Setting the density of TiInNi2 (Heusler) by biaxial strain in the (001) plane

This memo tracks a search on TiInNi2 (Heusler). The biaxial strain in the (001) plane is varied until the density is 8.679 g/cm³ within 0.005 g/cm³. All runs use LDA in SIESTA 5.4.2. The run grid is fixed at -0.75, 0, +0.75 and +1.5 %. Points between these settings cannot be run.

Start at +0.75 %. Result: 8.633 g/cm³. It is known that stretching a crystal usually lowers its density. The value is too low, so 0 % is the next setting. It gives 8.676 g/cm³. The target was 8.679 g/cm³. This result is within the tolerance, so the search stops.